The goal is to find the pressure that brings the lattice parameter c of TiCu (P4/nmm) to 6.066 Å, with a tolerance of 0.005 Å. Each run is an EAM calculation in LAMMPS 22 Jul 2025. The settings you can choose from are 0, 2, 4, 6 and 8 GPa, and nothing in between can be run.

At 0 GPa, the first calculation gives 6.165 Å.

We move to 2 GPa, since the value so far is too high and pressure usually shortens the lattice parameters. This run gives 6.137 Å.

Fitting a straight line through the last two runs gives about 7.1 GPa for the target. The next run is therefore at 8 GPa, the nearest available setting, and gives 6.066 Å.

This is within the tolerance, so the search ends here.